The electron affinity of SnAsSe3 (single layer) is to be brought to 4.65 eV, with a tolerance of 0.01 eV, by varying the strain along the line at right angles to a shortest lattice vector under uniaxial stress. All values are obtained from LDA calculations in PySCF 2.15.1. Prior to these calculations, each crystal structure was relaxed with PBEsol. Only a limited set of settings is available for the calculations, namely 0, +1.2, +2.4 and +4.8 %.

The first run, at +4.8 %, gives 4.74 eV. The value from the first run, made at a limiting setting, is too high. The search is thus confined to one side, and +2.4 % is tried next, giving 4.71 eV.

The target has been approached but not reached. Continuing in the same direction, +1.2 % is chosen, and 4.68 eV is obtained. From a linear estimate based on the last two results, the target should be reached near 0.0 %. The run is therefore made at 0 %, the closest setting available, and 4.65 eV is obtained. The target of 4.65 eV is thus met within the tolerance, and the search is complete after four runs.